At which biaxial strain in the (100) plane does the density of ZrHfCo4Si4 (C2/m) come to 7.509 g/cm³, within 0.020 g/cm³? This is answered by PBE calculations carried out in VASP 6.6.1. Results can be obtained at -1, 0, +1 and +2 % and at no intermediate or additional settings.

Starting at 0 %, the result is 7.632 g/cm³. It is known that stretching a crystal usually lowers its density. With the current value too high, +1 % was therefore chosen next, and 7.541 g/cm³ was obtained. Not far enough yet. The next run is made further on, at +2 %, and gives 7.456 g/cm³. The target of 7.509 g/cm³ is bracketed by the adjacent settings +1 % and +2 %, neither of which is close enough. The best available result is therefore 7.541 g/cm³, from +1 %. A straight line between the two results reaches 7.509 g/cm³ at approximately +1.4 %.

Listed below are all of the runs mentioned, in the order in which they were performed.

```
strain (%)  density (g/cm³)
0                     7.632
1                     7.541
2                     7.456
```